Finding the biaxial strain in its plane that gives TaMoS4 (single layer) the wanted mean nearest-neighbour distance

What we want is the biaxial strain in its plane at which TaMoS4 (single layer) has a mean nearest-neighbour distance of 2.452 Å, give or take 0.002 Å. To find it, we run MACE-MPA-0 calculations in MACE 0.3.16. Our options for the calculation are 0, +1.5, +3 and +4.5 %. Any answer has to be one of these.

Our first run is at +4.5 %, and it returns 2.479 Å.
So far the result is too high. We know that stretching a crystal usually moves its atoms apart. That points us to +1.5 %, which comes out at 2.452 Å.
That is within the tolerance, so we stop.